### Searching crystals that contain zinc for a chosen band gap

Our target is a band gap of 3.680 eV, with a tolerance of 0.100 eV, somewhere among 10 crystals that contain zinc. We calculate the candidates one by one with WC in FLEUR MaX-R8.1. The relaxation of the structures was carried out with PBEsol, before the calculations reported here. To guide the choice, here is the mean atomic mass of every candidate, known before the search.

| candidate | structure | mean atomic mass (u) |
|---|---|---|
| ZnMoO3 | R-3 | 42 |
| ZrZnAl2N4 | Pm | 33 |
| HfZnN2 | I4_1/amd | 68 |
| Zn3SnO4 | Imm2 | 47 |
| Zn2Cu3Pd | P-3m1 | 71 |
| MgZnTe2 | R3m | 86 |
| ZnHgS2 | P-4m2 | 83 |
| KZnF3 | cubic perovskite | 32 |
| Zn2TeS | P-4m2 | 73 |
| Zn3Au | Cu3Au type | 98 |

To choose the next candidate, the workflow relies on earlier results for crystals that contain zinc: in these, a higher mean atomic mass mostly comes with a smaller band gap.

Our first calculation, for Zn2Cu3Pd, gives a band gap of 0.000 eV.

The target lies above this result, so the search continues with KZnF3, which has a lower mean atomic mass of 32 u. It yields 3.749 eV.

This is the crystal the search was looking for.